In this example we had 10 films with (100) faces that contain phosphorus and wanted to find one with an electron affinity of 5.37 eV, within 0.04 eV. We calculated the electron affinity with LDA in VASP 6.6.1, one candidate at a time. We began by looking up the band gap of each candidate, which earlier calculations had already provided. These values are collected here.

| candidate | crystal structure | film | band gap (eV) |
|---|---|---|---|
| In3AsP2(100) | Imm2 | 8.3 Å | 1.091 |
| In5SbAs2P2(100) | I-4m2 | 4.3 Å | 1.044 |
| GaAlP2(100) | P-4m2 | 17.3 Å | 0.930 |
| Al3AsP2(100) | Imm2 | 5.8 Å | 0.305 |
| Ga3SbAsP(100) | Imm2 | 10.1 Å | 0.340 |
| GaIn2P3(100) | Imm2 | 8.0 Å | 1.157 |
| Al3As2P(100) | I-4m2 | 9.9 Å | 0.739 |
| Ga3AsP2(100) | I-4m2 | 3.9 Å | 1.638 |
| Al2Ga2InP5(100) | Imm2 | 7.8 Å | 1.029 |
| B3PN2(100) | Imm2 | 6.9 Å | 1.386 |

Among films with (100) faces that contain phosphorus, a larger band gap had mostly gone together with a smaller electron affinity in earlier results. This pattern helped us decide which candidate to try. We started with Al3As2P(100). Its electron affinity was 4.85 eV. Since the value was too low, the next candidate needed a smaller band gap. We took Al3AsP2(100) (0.305 eV), which gave 5.36 eV. Its result fell within the tolerance of the target, and we ended the search after two runs.